## Finding the biaxial strain in the (0001) plane that gives HfSeS (P3m1) a chosen in-plane stress

This section looks for the biaxial strain in the (0001) plane at which HfSeS (P3m1) has an in-plane stress of 3.978 GPa. A deviation of 0.500 GPa is allowed. The calculations use PBE+D3(BJ) in GPAW 26.7.0. The set of possible settings is -3, -1.5, +1.5 and +3 %, and no others can be run.

The search begins at -3 %. Here the result is -5.225 GPa.

So far the result is too low. Since more stretching needs more tensile stress, the next setting should be -1.5 %. The run with -1.5 % gives -2.460 GPa.

I drew a straight line through the last two results. It meets the target at about +2.0 %. The nearest setting is +1.5 %, which gives 2.190 GPa.

A linear estimate from the last two runs puts the target near +2.7 %. The closest setting I can use is +3 %. The result there is 4.140 GPa.

This result is within the tolerance of the target. The search ends here.